**Locating a desired Fermi velocity among crystals that contain tellurium**

Here the aim was a Fermi velocity of 8.458 ×10⁵ m/s, within 0.100 ×10⁵ m/s, among 9 crystals that contain tellurium. Each candidate was calculated in turn at the PW91 level in FLEUR. Prior to these calculations, all structures were relaxed with PBEsol.

Each candidate's mean atomic mass, known in advance, appears in the table below.

```
candidate          mean atomic mass (u)
Hg2TeSe (P4/mmm)                    152
Hg2TeSe (R-3m)                      152
RhTe (NiAs type)                    115
PdTe (NiAs type)                    117
HgTe (rock salt)                    164
RhTe2 (CdI2 type)                   119
Mn2TeSe (P-4m2)                      79
ZnTe (rock salt)                     96
InTe (rock salt)                    121
```

Earlier results for crystals that contain tellurium show that those with a higher mean atomic mass mostly have a higher Fermi velocity, and this trend guided the choice of candidates.

Starting with Hg2TeSe (P4/mmm), we obtain a Fermi velocity of 6.939 ×10⁵ m/s. Next, HgTe was chosen for its higher mean atomic mass of 164 u, since the previous value was too low. It yields 8.474 ×10⁵ m/s. No other candidates were needed, because this crystal meets the target of 8.458 ×10⁵ m/s within the tolerance.